### Finding the right pressure for a chosen volume per atom in H4CSN2 (Pnma)

At which pressure does the volume per atom of H4CSN2 (Pnma) reach 8.1 Å³, within 0.1 Å³? Calculations with rVV10 in the unnamed plane-wave code can answer this. Runs were possible at a fixed set of settings only. These were 0, 2, 4, 6 and 8 GPa.

The first run is at 0 GPa. It gives 10.5 Å³. It is known that pressure lowers the volume per atom. With the value too high, the search turns to 2 GPa. The result there is 9.5 Å³. A linear estimate puts the target at roughly 4.8 GPa. We try 4 GPa, the nearest setting, and get 8.8 Å³. A linear estimate from the last two results points to about 6.0 GPa. We run the closest setting, 6 GPa, and get 8.4 Å³. A straight line through the last two runs hits the target at about 7.5 GPa. The nearest available setting is 8 GPa. It gives 8.1 Å³. This is close enough to the target of 8.1 Å³. The search stops after five runs.